**Searching crystals of space group P3m1 for a chosen Young's modulus**

To find which of 12 crystals of space group P3m1 reaches a Young's modulus of 65.5 GPa, to within 9.0 GPa, the candidates go through MACE-MPA-0 calculations in MACE one at a time.

The table shows the volume per atom for every candidate, taken from earlier calculations.

| candidate | volume per atom (Å³) |
|---|---|
| NdMn6Si3Ge3 | 14.337 |
| Co3Ni3WMo | 11.754 |
| Si20SnC3 | 18.431 |
| BaGaGeH | 21.640 |
| Nb3W2Mo | 16.945 |
| Al5InAsN5 | 13.020 |
| CdHg2Te3 | 36.953 |
| Zr2Hf2CN3 | 12.244 |
| Co10NiCu | 10.974 |
| BeCd3Se2S2 | 24.852 |
| GaB2As2P | 15.878 |
| Al3GaPN3 | 12.752 |

Among crystals of space group P3m1, a larger volume per atom has mostly gone with a lower Young's modulus in earlier results, and the search uses this to pick candidates.

Calculated first, Al3GaPN3 yields a Young's modulus of 182.5 GPa. The value is above the target, so the next choice is BaGaGeH, with a larger volume per atom of 21.640 Å³, and it gives 66.7 GPa. This crystal meets the target, and the search stops here.